Target: an elastic constant C13 of 141 GPa, within 6 GPa, among 16 crystals that contain boron. Each candidate is calculated in turn with PET-OMAD-S in UPET. Known formation energy of the candidates, from previous calculations:

| candidate | structure | formation energy (eV/atom) |
|---|---|---|
| Al2BSb2As | P3m1 | 0.0631 |
| Hf2BC | R-3m | -0.6984 |
| GaInB2N4 | I-4 | -0.5546 |
| WMoB4 | R-3m | -0.4323 |
| YB2 | P6/mmm | -0.6294 |
| Hf3TaB8 | P6/mmm | -0.9794 |
| Al5B2P7 | R3m | -0.3135 |
| Ga3InB2N6 | P3m1 | -0.3234 |
| GaAg2BS4 | I-4 | -0.4111 |
| Al6GaBN8 | P-42m | -1.2526 |
| AlB12C2 | R-3m | -0.0499 |
| Cu4BN2Cl | P4/mmm | 0.1027 |
| Mg3TiB8 | P6/mmm | -0.3377 |
| Cd3Sn3B2C2 | P-6m2 | 0.9335 |
| B2Te5 | I4/m | 0.2360 |
| In2B3N5 | R3m | -0.0999 |

Earlier results for crystals that contain boron show that those with a higher formation energy mostly have a lower elastic constant C13. This was used to guide the choice. The search starts with AlB12C2, for which an elastic constant C13 of 6 GPa is obtained. The value lies below the target. A lower formation energy is therefore sought, and Al6GaBN8, at -1.2526 eV/atom, gives 162 GPa. A straight line through the last two points meets the target at a formation energy of about -1.0907 eV/atom. Hf3TaB8 is taken as nearest, at -0.9794 eV/atom, and gives 140 GPa. This crystal matches the target, so the search is stopped. Total: three runs.